We want to find the share of Zr replaced by Ti at which ZrO2 (P4_2/nmc) has a density of 5.7 g/cm³, allowing a tolerance of 0.1 g/cm³. The calculations use PBEsol in VASP. The calculations are restricted to the following settings: 0, 25, 50, 75 and 100 %.

A first calculation at 75 % gives a value of 5.0 g/cm³. The first value is too low. A run at 25 % is needed to establish the direction, and it gives 5.7 g/cm³. This lies within the tolerance, which completes the search.